This search targets a band gap of 3.7 eV, within 0.2 eV, among 11 crystals that contain bromine. Each candidate is calculated separately with r2SCAN+D4 in the unnamed code.

For all candidates, the mean atomic mass is available beforehand:

```
candidate         structure  mean atomic mass (u)
NH4Br                P4/nmm                    16
TiBr3                   P-1                    72
BeBr2                  Ibam                    56
SnBr4                P2_1/c                    88
LaBr3                P6_3/m                    95
RbBr            zinc blende                    83
CrBr2                  C2/m                    71
MnBr2                  R-3m                    72
CsHgBr3    cubic perovskite                   115
FeBr3                   R-3                    74
KBr               CsCl type                    60
```

Earlier results for crystals that contain bromine show that a higher mean atomic mass mostly goes with a smaller band gap, which guides the choice of candidates.

We start with NH4Br, which gives 4.9 eV.

The value is too high. Next comes BeBr2, with a higher mean atomic mass of 56 u, giving 6.0 eV.

The result for BeBr2 moved away from the target, against the rule of thumb, so mean atomic mass does not account for everything. To lower the result, the search moves to a higher mean atomic mass with RbBr (83 u), which gives 4.7 eV.

A straight line through the last two results puts the target at a mean atomic mass of about 104 u. Of the remaining candidates, LaBr3 comes nearest (95 u) and gives 3.6 eV.

The search concludes with this crystal, which matches the target.